This memo describes a search for the pressure at which ScB2 (P6/mmm) has a basal-plane product of resistivity and mean free path of 9.05 ×10⁻¹⁶ Ω m², with a tolerance of 0.02 ×10⁻¹⁶ Ω m². The calculations use PBE in VASP 6.6.1. Only the following settings can be evaluated: 0, 3, 6 and 12 GPa.

The search begins at 6 GPa, which gives 9.18 ×10⁻¹⁶ Ω m². This is above the target. As a single run does not show in which direction to move, a second run is made at 3 GPa. It gives 9.30 ×10⁻¹⁶ Ω m². From a straight line through the previous two points, the target should be reached at roughly 9.2 GPa. The next run, at 12 GPa, gives 9.05 ×10⁻¹⁶ Ω m². The result is close enough to the target, and the search stops after three runs.